We ask at which biaxial strain in the (001) plane the mean nearest-neighbour distance of Na6ICl5 (Cmmm) reaches 2.8193 Å within 0.0010 Å, and answer this with PET-MAD-S 1.6 calculations in UPET 0.3.1. We compute this quantity only at 0, +0.5, +1 and +1.5 %.

A first calculation at 0 % gives 2.7955 Å. Because stretching a crystal usually moves its atoms apart and the present value is too low, we choose +0.5 % as the next setting. It gives 2.8044 Å. A straight line through the last two runs reaches the target at about +1.34 %. The nearest available setting, +1.5 %, gives 2.8195 Å. This run satisfies the tolerance and completes the search.